This search looks for the biaxial strain in its plane giving TaSn3Se8 (single layer) a work function of 5.837 eV, with a tolerance of 0.010 eV. Each run is an r2SCAN calculation in GPAW. Runs can only be done at 0, +1, +2 and +3 %. Nothing in between is available.

First run at 0 %: 5.643 eV.

Value too low on the first run, at the limit of the range. With only one side left to try, +1 % is the obvious next step. It returns 5.716 eV.

A straight line through the last two runs reaches the target at about +2.7 %. The nearest setting available is +3 %, which gives 5.840 eV.

This meets the target of 5.837 eV to within the tolerance, and the search ends.